We seek the biaxial strain in the (001) plane at which TaO2F (P4_2/mmc) has a minimum direct gap of 2.278 eV, within 0.020 eV. The answer comes from PBE calculations in VASP 6.6.1. We can compute results at -3, -1.5, 0, +1.5 and +3 %, and at no other setting.

First, a run at −3 %. It gives 2.614 eV. The search started from an extreme setting. That run gave a value that was too high. All remaining settings therefore lie on one side. The next choice was 0 %, which gave 2.477 eV. By a linear estimate from the last two runs, the target lies near +4.4 %. The closest setting is +3 %. Its result is 2.276 eV. This matches the target within the tolerance, so the search ends after three runs.